Objective: the pressure at which Ge2NF (Aem2) has a minimum direct gap of 0.379 eV, to within 0.010 eV. Method: PBEsol as implemented in GPAW 26.7.0. Input structures were relaxed with rev-vdW-DF2 in a separate step. Calculations are available only at the following settings: 0, 1.5, 3 and 4.5 GPa.

The first setting, 0 GPa, yields 0.657 eV. With the first result, obtained at the end of the range, exceeding the target, the remaining candidates all lie on one side. 1.5 GPa follows and yields 0.511 eV. From a straight line through the last two runs, the target lies at about 2.9 GPa. The run at 3 GPa, the closest available setting, gives 0.423 eV. Since the previous step was too small, the next setting is 4.5 GPa, with 0.374 eV. With this result inside the tolerance, the search concludes after four runs.

All runs described above are listed below in the order performed.

```
pressure (GPa),minimum direct gap (eV)
0,0.657
1.5,0.511
3,0.423
4.5,0.374
```